The question is which of 11 crystals of two elements has an effective hole mass of 0.565 mₑ, within 0.050 mₑ. The effective hole mass is calculated for one candidate at a time with r2SCAN in GPAW. From earlier calculations, the band gaps of the candidates are as follows.

```
candidate  structure  band gap (eV)
GeC           P6_3mc           2.46
AlSb        wurtzite           1.42
Cu2S           Pn-3m           1.67
SnS             Pnma           1.13
NaBr            Cmcm           4.48
Ge2O3         P2_1/c           2.17
GaN         wurtzite           2.32
GaP         wurtzite           1.74
SiGe5           Imm2           0.65
SiGe            C2/c           0.74
Fe2Ge3         P-4c2           0.32
```

For crystals of two elements, earlier results point to a link: a larger band gap usually comes with a larger effective hole mass. The search uses this as a guide.

For SiGe, the first candidate, the effective hole mass comes out as 0.157 mₑ. With the result too low, Cu2S is chosen for its larger band gap of 1.67 eV. It yields 0.557 mₑ. Its value matches the target of 0.565 mₑ within the tolerance, so the search ends here.